The task is to find, among 12 crystals that contain molybdenum, one whose formation energy is -0.44 eV/atom to within 0.04 eV/atom. Each candidate is calculated separately with r2SCAN+D3(BJ)+SOC in the unnamed plane-wave code.

We begin from earlier calculations, which give the following mean nearest-neighbour distance for the candidates.

\begin{tabular}{lr}
\hline
candidate & mean nearest-neighbour distance (Å) \\
\hline
Ti2NbMoN2 (Imm2) & 2.052 \\
Ti2VMoN2 (Imm2) & 1.999 \\
TiMoN2 (P-6m2) & 2.131 \\
Al2RuMo5 (P-4m2) & 2.510 \\
Nb2Mo3 (I4/mmm) & 2.737 \\
Mo3B2 (P4/mbm) & 2.184 \\
W2Mo3 (I4/mmm) & 2.723 \\
Ta2Mo3 (I4/mmm) & 2.734 \\
ZrMoN2 (P-6m2) & 2.182 \\
HfMoN2 (P-6m2) & 2.184 \\
Ti2RuMoN2 (Imm2) & 2.068 \\
HfTi2MoN4 (Pmm2) & 2.137 \\
\hline
\end{tabular}

In crystals that contain molybdenum, as earlier results show, the formation energy is mostly higher where the mean nearest-neighbour distance is larger. This points to which candidate to take.

Our first choice is Al2RuMo5, and its formation energy is -0.25 eV/atom.

Since the value is too high, we choose Mo3B2, whose mean nearest-neighbour distance is smaller, at 2.184 Å. Its result is -0.42 eV/atom.

The search is therefore complete after two runs, and this crystal is the answer.